Using PBEsol in VASP 6.6.1, we calculate the formation energy of candidates from a set of 10 crystals of space group Amm2, one at a time, until one lies within 0.10 eV/atom of -0.55 eV/atom.

From earlier calculations we already know the mean nearest-neighbour distance of every candidate. The values are collected here:

```
candidate     mean nearest-neighbour distance (Å)
Sr2ZrSnO6                                   2.189
Cd4TeSeS2                                   2.582
TaVS5                                       2.285
Mg2Pb4TeSe4S                                2.770
BaCdSi2                                     2.739
YScAlN3                                     2.128
Hf2SnPbO6                                   2.128
La2AgSi3Ge3                                 2.580
Ba3SnO4                                     2.420
FeWSi2                                      2.393
```

Among crystals of space group Amm2, a larger mean nearest-neighbour distance mostly goes with a higher formation energy, according to earlier results. That helps us decide which candidate to try.

The first candidate is FeWSi2, and its formation energy comes out as -0.11 eV/atom. That is too high, so we move to a crystal with a smaller mean nearest-neighbour distance: TaVS5, at 2.285 Å. It gives -0.51 eV/atom. We found it: TaVS5 comes out at -0.51 eV/atom, within tolerance, after two runs.